Among 11 crystals that contain zinc, we look for a minimum direct gap of 4.04 eV within 0.10 eV, running WC calculations in GPAW 26.7.0 for one candidate at a time. A relaxation with PBE provides the crystal structures for these calculations.

The table below lists the mean atomic mass of each candidate, which is already known.

```
candidate   structure  mean atomic mass (u)
ZnHgPb6Se8       P2/m                133.81
ZnPbSeS          P3m1                 95.90
ZnSe           P6_3mc                 72.18
ZnTe           P6_3mc                 96.49
CaZn3S4          Amm2                 45.56
Zn4Te3Se         P3m1                 90.41
ZnPbCl6           R-3                 60.66
MgZn2HgSe4       Pmm2                 83.94
ZnSeO4           P2/c                 34.72
ZnSiO3            R-3                 28.29
Zn2P2O7          C2/m                 27.70
```

For crystals that contain zinc, earlier results show that the minimum direct gap mostly falls as the mean atomic mass rises, with a higher mean atomic mass giving a smaller minimum direct gap. This steers the search. The first candidate is ZnPbCl6, and its minimum direct gap comes out at 0.78 eV. The last value lies below the target, so the next candidate needs a lower mean atomic mass. We choose Zn2P2O7 (27.70 u), which gives 4.05 eV. This is the crystal in question, and the search ends after two runs.